**Which of the films that contain cadmium has the desired ionisation energy**

Among 15 films that contain cadmium, the task is to identify a crystal whose ionisation energy equals 5.177 eV within 0.040 eV. Each candidate in turn is calculated with PBEsol in VASP 6.6.1.

For each candidate, the band gap is already known from earlier calculations. These values are listed below.

<table>
<tr><th>candidate</th><th>crystal structure</th><th>film</th><th>band gap (eV)</th></tr>
<tr><td>ZnCd2HgO4(11-20)</td><td>P3m1</td><td>8.7 Å</td><td>0.593</td></tr>
<tr><td>Mg3ZnCd2Te6(010)</td><td>Cm</td><td>13.6 Å</td><td>1.766</td></tr>
<tr><td>CdHg4Te5(11-20)</td><td>R3m</td><td>4.6 Å</td><td>1.404</td></tr>
<tr><td>CdPb3Te4(11-20)</td><td>R-3m</td><td>9.0 Å</td><td>0.812</td></tr>
<tr><td>CdSeO4(100)</td><td>Pmn2_1</td><td>6.6 Å</td><td>2.349</td></tr>
<tr><td>MgCd3Te2S2(11-20)</td><td>R3m</td><td>6.5 Å</td><td>1.697</td></tr>
<tr><td>ZnCdTeSe(11-20)</td><td>R3m</td><td>6.5 Å</td><td>1.541</td></tr>
<tr><td>HfCdO3(11-20)</td><td>R3c</td><td>5.5 Å</td><td>2.071</td></tr>
<tr><td>ZnCd4Te4Se(11-20)</td><td>R3m</td><td>4.5 Å</td><td>1.990</td></tr>
<tr><td>ZnCd2Te2S(11-20)</td><td>P3m1</td><td>4.3 Å</td><td>2.121</td></tr>
<tr><td>Zn4CdTe2Se3(11-20)</td><td>R3m</td><td>4.2 Å</td><td>2.322</td></tr>
<tr><td>ZnCd2Te3(100)</td><td>I-4m2</td><td>6.7 Å</td><td>1.486</td></tr>
<tr><td>CdZnS2(110)</td><td>I-42d</td><td>4.0 Å</td><td>2.399</td></tr>
<tr><td>ZnCdHg4Se6(010)</td><td>Cm</td><td>12.8 Å</td><td>0.509</td></tr>
<tr><td>Cd2Hg3Te4Se(100)</td><td>Imm2</td><td>6.8 Å</td><td>0.974</td></tr>
</table>

Among films that contain cadmium, earlier results show that those with a larger band gap mostly also have a higher ionisation energy. This trend guided the choice of candidates.

1. As a starting point, Mg3ZnCd2Te6(010) is calculated, giving an ionisation energy of 5.523 eV.
2. As this is above the target, the next candidate is ZnCd2Te3(100), whose band gap of 1.486 eV is smaller. Its calculation yields 5.181 eV.

This crystal is therefore the one that was sought, found after two runs.